The goal is to find, among 13 crystals of space group P4/mmm that contain oxygen, one with an elastic constant C33 of 328 GPa ± 10 GPa. Each candidate is calculated with MACE-MPA-0 in MACE 0.3.16.

The table lists the formation energy of each candidate, taken from earlier calculations.

| candidate | formation energy (eV/atom) |
|---|---|
| BaYAu2O5 | -1.61 |
| CaCd2PbO4 | -1.40 |
| Mg2Cd2SO3 | -1.49 |
| Rb6IClO2 | -1.35 |
| CaTiSeO2 | -2.37 |
| Sr2HfTiO6 | -3.39 |
| Ba3ZrHf2O9 | -3.48 |
| Li6IClO2 | -1.72 |
| BaCaRu2O6 | -1.84 |
| SrHf2PbO6 | -3.12 |
| Ba3TaSn2O9 | -2.60 |
| CaAl2PbO6 | -2.36 |
| ZnCdCu2O4 | -0.82 |

For crystals of space group P4/mmm that contain oxygen, earlier results link a higher formation energy to a lower elastic constant C33 in most cases. This trend guides which candidate is tried next.

First, CaCd2PbO4 is calculated, giving an elastic constant C33 of 115 GPa. The result is below the target. We move to a lower formation energy and try SrHf2PbO6 (-3.12 eV/atom), which gives 320 GPa. It is the crystal that was looked for, found after two runs.